Search over strain along [111] under uniaxial stress for a given volume per atom of SrTiO3 (cubic perovskite)

This search determines the strain along [111] under uniaxial stress that gives SrTiO3 (cubic perovskite) a volume per atom of 12.256 Å³ within 0.007 Å³. Each run is a PBE calculation in Quantum ESPRESSO. Results can be obtained for 0, +0.75, +1.5 and +2.25 %, and for no setting in between or beyond.

Starting at 0 %, the result is 12.160 Å³.

So far the result is too low. It is known that stretching a crystal usually gives it more volume. This points to +1.5 % as the next setting, and it gives 12.258 Å³.

This run is within the tolerance. No further settings are tried.

From interpolation between the calculated points, 12.256 Å³ corresponds to roughly +1.469 %.